Finding the pressure that gives AuSn (NiAs type) a chosen volume per atom

For AuSn (NiAs type), we search for the pressure that gives a volume per atom of 22.174 Å³ within 0.020 Å³. The calculations use PET-OMAD-S in UPET. Calculations are possible at 0, 0.5, 1, 1.5 and 2 GPa and at no intermediate or further settings.

A first calculation at 1.5 GPa gives 22.106 Å³. So far the result is too low, and pressure lowers the volume per atom. The search therefore continues with 1 GPa and obtains 22.229 Å³. No available setting meets the target. The neighbours 1 GPa and 1.5 GPa bracket 22.174 Å³, yet both miss it by more than the tolerance. 1 GPa comes closest, at 22.229 Å³, and linear interpolation places the target near 1.22 GPa.